**BN (P-6m2): finding the biaxial strain in the (0001) plane that gives the wanted density**

The question here is which biaxial strain in the (0001) plane brings the density of BN (P-6m2) to 2.263 g/cm³, within 0.007 g/cm³. I ran rev-vdW-DF2 in Quantum ESPRESSO to find it. The available runs cover 0, +1, +2 and +3 % and nothing in between.

I start at 0 % and get 2.314 g/cm³. With the value too high, I used what is known from physics: stretching a crystal usually lowers its density. That pointed me to +2 %, and the run gave 2.223 g/cm³. A straight line through the last two runs reaches the target at about +1.1 %. The nearest setting available is +1 %, which gives 2.266 g/cm³. This result meets the target within the tolerance, and three runs were enough.